Calculations with PBE in GPAW 26.7.0 are used to answer one question: at which strain along [001] under uniaxial stress does BaAg2SnSe4 (I222) reach a density of 5.605 g/cm³, within 0.007 g/cm³? Runs can only be made at -3, -1.5, 0, +1.5 and +3 %.

The first run, at +3 %, gives 5.475 g/cm³. Here the result is too low. Since stretching a crystal usually lowers its density, we can tell where to look rather than guess. The next run uses +1.5 %, and it yields 5.506 g/cm³.

A straight line through the last two runs reaches the target at about -3.3 %. The nearest available setting is -3 %, which gives 5.606 g/cm³. We are now within the tolerance, and the search is complete.